For 10 crystals of space group Fm-3m that contain oxygen, the question is which one has a Debye temperature of 446 K within 6 K. Runs use PET-OMat-S with UPET 0.3.1, one crystal at a time.

Earlier calculations provide the mean nearest-neighbour distance for all candidates, as shown here.

```
candidate	mean nearest-neighbour distance (Å)
SrCaRu2O6	2.13
Ba2MnTeO6	2.19
Ca2CoWO6	2.11
Ba2CaTeO6	2.20
La2AlFeO6	2.06
CoWPb2O6	2.15
Al2SnPbO6	2.05
SrRu2PbO6	2.16
La2CrFeO6	2.13
Ca2NiMoO6	2.09
```

Within crystals of space group Fm-3m that contain oxygen, earlier data link a larger mean nearest-neighbour distance with a lower Debye temperature in most cases. This guides the choice, and the rule is not applied beyond crystals of space group Fm-3m that contain oxygen.

1. A first calculation for CoWPb2O6 yields 318 K.
2. The result falls short of the target. Next is La2AlFeO6, whose mean nearest-neighbour distance is smaller at 2.06 Å, and it gives 594 K.
3. A straight line through the last two results puts the target at a mean nearest-neighbour distance of about 2.11 Å. Ca2CoWO6 comes nearest among those left (2.11 Å) and gives 488 K.
4. This is too high, so a crystal with a larger mean nearest-neighbour distance is next: SrCaRu2O6, with 2.13 Å. It gives 446 K.

The value lies within the tolerance, so this crystal is the answer to the search.